Among 9 crystals of space group P-4m2, we looked for one with an elastic constant C13 of 102 GPa, within 3 GPa. The elastic constant C13 was calculated with WC in SIESTA 5.4.2, candidate by candidate.

The table shows the mean nearest-neighbour distance of the candidates, as found in earlier calculations.

| candidate | mean nearest-neighbour distance (Å) |
|---|---|
| In4Sb3P | 2.74 |
| Ga3CuP2Se2 | 2.38 |
| TlCuS2 | 2.37 |
| LiAgSnSb2 | 2.81 |
| AlInSbP | 2.55 |
| MgZnCd2O4 | 2.04 |
| LiHgSnSb2 | 2.90 |
| GaInP2 | 2.43 |
| GaInN2 | 2.03 |

The choice followed earlier results for crystals of space group P-4m2. In these, the elastic constant C13 was mostly lower where the mean nearest-neighbour distance was larger.

The first candidate was TlCuS2. Its elastic constant C13 came out as 55 GPa. This was too low. We picked GaInN2, with a smaller mean nearest-neighbour distance of 2.03 Å. The result was 124 GPa. The linear estimate gave a mean nearest-neighbour distance of about 2.14 Å. MgZnCd2O4, at 2.04 Å, was the nearest candidate left. Its result was 110 GPa. The target window for mean nearest-neighbour distance was set at 2.04 Å to 2.37 Å. It followed from the earlier results and the rule that guided the search. No candidate left untried had a mean nearest-neighbour distance inside it. The nearest value was MgZnCd2O4's, 110 GPa. The search ended there.